### Finding a crystal with a chosen ionisation energy among films with (110) faces

Using r2SCAN in the unnamed code, we calculate the ionisation energy of 11 films with (110) faces one after the other until one of them comes within 0.07 eV of 5.73 eV. We start from results that are already available. Earlier calculations give the following values of mean nearest-neighbour distance for the candidates.

| candidate | crystal structure | film | mean nearest-neighbour distance (Å) |
|---|---|---|---|
| GaN(110) | zinc blende | 4.9 Å | 1.871 |
| Ga2GeTe(110) | I-42d | 8.4 Å | 2.502 |
| GaAlSb2(110) | I-42d | 4.3 Å | 2.608 |
| Hf2InPt2Sb(110) | I-42d | 4.5 Å | 2.625 |
| CdSiP2(110) | I-42d | 18.0 Å | 2.313 |
| SiS2(110) | I-42d | 9.7 Å | 2.080 |
| NbRuSb(110) | half-Heusler | 4.4 Å | 2.448 |
| Ba2Sn3O8(110) | C2/m | 5.7 Å | 2.112 |
| GaInP2(110) | Pmn2_1 | 7.1 Å | 2.421 |
| Mg2C(110) | antifluorite | 7.7 Å | 2.269 |
| ZnO(110) | P4_2/mnm | 9.8 Å | 1.898 |

In films with (110) faces, as earlier results show, the ionisation energy mostly decreases as the mean nearest-neighbour distance becomes larger. This served as our guide in the search.

For Ga2GeTe(110), the first candidate, the calculated ionisation energy is 4.85 eV. The last result falls short, so we go to Mg2C(110), where the mean nearest-neighbour distance is smaller (2.269 Å). The calculation gives 4.00 eV. Mg2C(110) did not behave as the rule of thumb predicts, so the mean nearest-neighbour distance is not all that counts. The search continues from here. To bring the value up, we take GaN(110), which has a smaller mean nearest-neighbour distance (1.871 Å). This gives 5.72 eV. This is the crystal we were looking for, so the search ends here.